### Ag3Sn (P-6m2): finding the right pressure for a target lattice parameter c

So for Ag3Sn (P-6m2), we're looking for the pressure where the lattice parameter c comes out at 9.136 Å, within 0.010 Å. The runs are LDA, done in GPAW. The choices are 0, 2.5, 5, 7.5 and 10 GPa. Those are the only settings we can run.

We start at 0 GPa. That gives 9.241 Å. Right now we are too high. Here is the physics: pressure usually shortens the lattice parameters. That points to 5 GPa. The result is 9.132 Å.

That is within the tolerance. We stop here. Between the runs, an interpolation puts exactly 9.136 Å near 4.82 GPa.